We want the thickness of a film with (010) faces at which ZrO2 (P2_1/c) has a mean nearest-neighbour distance of 2.0603 Å, give or take 0.0030 Å. I used MACE-MPA-0 in MACE 0.3.16 to find it. The runs are limited to 5.2, 7.9, 10.5 and 13.1 Å.

The first run, at 5.2 Å, gives 2.0032 Å.

Since the first run already used a setting at the end of the range, there was nowhere to go but back. Its value had been too low. I moved to 10.5 Å. That run gives 2.0611 Å.

At 10.5 Å I get 2.0611 Å, which is within tolerance. That ends the search after two runs.